## Picking one of the crystals of space group R32 by its formation energy

Among 11 crystals of space group R32, we are looking for one whose formation energy is -0.54 eV/atom, to within 0.09 eV/atom. Each candidate is calculated in turn with PBE in Quantum ESPRESSO.

The table below gives the volume per atom for each candidate, taken from earlier calculations.

```
candidate	volume per atom (Å³)
CaZrS3	24.04
AlInSe3	23.82
AlIn2BO6	11.68
AlInS3	20.13
Ru11Mo	13.91
YScAl2O6	10.03
RbLiTa2O6	12.72
KLiTa2O6	12.27
InBiO3	15.12
SrZrAl2O6	10.55
NaLiTa2O6	11.51
```

Earlier results show that, for crystals of space group R32, the formation energy is mostly higher where the volume per atom is larger. This is the rule we use to pick candidates.

We begin with InBiO3, which gives -1.31 eV/atom. We are too low, which points to a crystal with a larger volume per atom. With 20.13 Å³, AlInS3 fits, and it gives -0.76 eV/atom. That is too low, so next we take a crystal with a larger volume per atom: AlInSe3, whose volume per atom is 23.82 Å³. It gives -0.60 eV/atom. That does it: AlInSe3 gives -0.60 eV/atom, close enough to -0.54 eV/atom, and we needed three runs.